Among 9 crystals of the CsCl type, one with an elastic constant C44 within 3.00 GPa of 92.06 GPa is sought. Calculations are performed with r2SCAN in GPAW for a single candidate at a time. The candidates and their mean nearest-neighbour distance, as known from earlier calculations, are given in the table below.

```
candidate  mean nearest-neighbour distance (Å)
ZnAg                                    2.7233
VRu                                     2.6054
TiRu                                    2.6595
BeNi                                    2.2471
AlRh                                    2.5893
CdAg                                    2.8951
YCd                                     3.2320
ZnAu                                    2.7357
ZnCu                                    2.5354
```

Earlier results for crystals of the CsCl type show that those with a larger mean nearest-neighbour distance mostly have a lower elastic constant C44. This guides the choice of candidates.

ZnAg is calculated first. Its elastic constant C44 is 63.07 GPa. Since the result is too low, the search moves to a smaller mean nearest-neighbour distance. The candidate AlRh, whose mean nearest-neighbour distance is 2.5893 Å, gives 116.92 GPa. The last two results, joined by a straight line, point to a mean nearest-neighbour distance of about 2.6512 Å. Calculation for the nearest remaining candidate, TiRu with 2.6595 Å, returns 92.59 GPa. Accordingly, this is the crystal sought, and the search is concluded.